Our target is a volume per atom of 13.918 Å³ for La4Zr2HfO12 (R-3), with a tolerance of 0.007 Å³. The setting we vary is the strain along [11-20] under uniaxial stress, and each run uses PET-OMat-S in UPET 0.3.1. Runs are limited to -1, 0, +1 and +2 %, and no other setting can be chosen.

We start at 0 % and obtain 13.956 Å³.

So far the result is too high, and stretching a crystal usually gives it more volume. The search therefore moves to -1 %, on the side that corrects this, and obtains 13.915 Å³.

This meets the target within the tolerance, and the search is complete after two runs.